# Screening crystals of four elements for a specified effective hole mass

Which of 11 crystals of four elements has an effective hole mass of 1.728 mₑ, within 0.060 mₑ? To find out, the effective hole mass was calculated for one candidate after another with SCAN in GPAW 26.7.0. The crystal structures had already been relaxed with PBE before these calculations were done.

The table below lists the band gap of each candidate, taken from earlier calculations.

\begin{tabular}{lrr}
\hline
candidate & structure & band gap (eV) \\
\hline
Sc2GaInO6 & R3 & 3.579 \\
AlGaInN3 & Cm & 1.621 \\
Ga10SbAsP8 & Pm & 0.573 \\
Ba2ZrTiO6 & Fm-3m & 2.735 \\
Sr2ZrTiO6 & Fm-3m & 2.890 \\
AlGa2AsP2 & P3m1 & 1.465 \\
Al3SbAsP & P3m1 & 0.819 \\
KAs4IO6 & P6/mmm & 2.766 \\
MgZn2CdSe4 & P-42m & 1.690 \\
LiCuHgI4 & P222 & 0.832 \\
ZnIn4HgS8 & F-43m & 1.082 \\
\hline
\end{tabular}

For crystals of four elements, earlier results suggest that a larger band gap usually goes with a larger effective hole mass. This trend helped to decide which candidate to try next.

The search started with MgZn2CdSe4, giving an effective hole mass of 0.330 mₑ. As this is too low, a crystal with a larger band gap was needed, and Sc2GaInO6, at 3.579 eV, gives 1.835 mₑ. The value is above the target, so the next candidate has a smaller band gap. This is Sr2ZrTiO6 (2.890 eV), which gives 1.266 mₑ. The closest result obtained was 1.835 mₑ, for Sc2GaInO6. According to the trend in the results and the guiding rule, a band gap between 2.890 eV and 3.579 eV would be needed, but no candidate left to try had a value in that range, and so the search was brought to an end at this point.